## Finding a crystal with a given substitution energy among point defects in crystals that contain gallium

We seek a crystal among 9 point defects in crystals that contain gallium with a substitution energy of 1.04 eV, within 0.20 eV. The substitution energy is computed for one candidate at a time. The calculations use PBE in the unnamed code.

The table gives the distance to the site's neighbours for each candidate. These values come from earlier calculations.

<table>
<tr><th>candidate</th><th>crystal structure</th><th>defect</th><th>mean distance to neighbours (Å)</th></tr>
<tr><td>AlGa3P4</td><td>Amm2</td><td>In-doped, cell of 32 atoms</td><td>2.53</td></tr>
<tr><td>Al5GaN6</td><td>Cm</td><td>C-doped, cell of 36 atoms</td><td>1.97</td></tr>
<tr><td>Al2Ga2AsPN2</td><td>P2</td><td>C-doped, cell of 32 atoms</td><td>1.99</td></tr>
<tr><td>AlGa2AsP2</td><td>P3m1</td><td>Se-doped, cell of 24 atoms</td><td>2.56</td></tr>
<tr><td>Ga4In2Sb5P</td><td>Pm</td><td>Hg-doped, cell of 24 atoms</td><td>2.78</td></tr>
<tr><td>ScAlGa2N4</td><td>P-42m</td><td>Co-doped, cell of 32 atoms</td><td>1.96</td></tr>
<tr><td>Ga7Sb3As4</td><td>R3</td><td>N-doped, cell of 28 atoms</td><td>2.07</td></tr>
<tr><td>Be2Al3GaO8</td><td>Pm</td><td>Ge-doped, cell of 42 atoms</td><td>1.89</td></tr>
<tr><td>AlGaInBSb4</td><td>Cm</td><td>Ge-doped, cell of 32 atoms</td><td>2.76</td></tr>
</table>

Earlier results for point defects in crystals that contain gallium show a pattern. Those with a larger distance to the site's neighbours mostly have a lower substitution energy. This guides the choice.

The search begins with Se-doped AlGa2AsP2. It gives 0.37 eV. Too low. The next candidate needs a smaller distance to the site's neighbours. We take In-doped AlGa3P4, at 2.53 Å. The result is 0.54 eV. The value is too low. We choose N-doped Ga7Sb3As4, whose distance to the site's neighbours is smaller, at 2.07 Å. It returns 1.31 eV. Final step: no candidate qualifies. The results so far call for a distance to the site's neighbours between 2.07 Å and 2.53 Å. The search rule points to the same range. None of the candidates not yet tried lies there. Of all three runs, the closest result was 1.31 eV, for N-doped Ga7Sb3As4.